## Screening crystals that contain caesium for a given band gap

The question is which of 12 crystals that contain caesium has a band gap of 2.492 eV, within 0.100 eV. The band gap was calculated for one candidate at a time, with LDA in VASP 6.6.1.

The formation energy of each candidate is known from earlier calculations and is listed below.

| candidate | formation energy (eV/atom) |
|---|---|
| CsZn2Al2 (I4/mmm) | 0.20 |
| CsRbAl2BrCl5 (Imm2) | −1.68 |
| CsZnBP2O8 (P-1) | −2.58 |
| Cs4GeSnPb2I12 (Pm) | −1.27 |
| CsCd4P3 (R-3m) | −0.18 |
| CsAg4Se3 (P4/mmm) | −0.30 |
| CsBrF (I4/mmm) | −2.11 |
| CsPbI2Br (Pmmm) | −1.34 |
| CsHgSbSe3 (Cmc2_1) | −0.54 |
| CsPbBr3 (Amm2) | −1.53 |
| CsYAl8 (C2/m) | −0.07 |
| Cs4Ba5Na3 (Amm2) | 0.13 |

For crystals that contain caesium, previous results indicate that the formation energy and the band gap tend to move in opposite directions: where the formation energy is higher, the band gap is mostly smaller. This informs the order of candidates. Starting with CsZn2Al2, the result is 0.000 eV. That is too low, so the next candidate should have a lower formation energy: CsPbI2Br, at −1.34 eV/atom. It gave 1.854 eV. A linear estimate from the last two points places the target near a formation energy of −1.87 eV/atom. The closest remaining candidate is CsRbAl2BrCl5, at −1.68 eV/atom, which yielded 1.298 eV. Contrary to the expected trend, CsRbAl2BrCl5 took the result further from the target. The formation energy alone does not decide the outcome. Since the result is below the target, I chose a crystal with a lower formation energy, namely CsZnBP2O8 (−2.58 eV/atom), which gave 5.175 eV. A linear estimate from the last two results points to a formation energy near −1.96 eV/atom. The closest remaining candidate is CsBrF, at −2.11 eV/atom, which gives 2.515 eV. This is the crystal in question, and the search ends after five runs.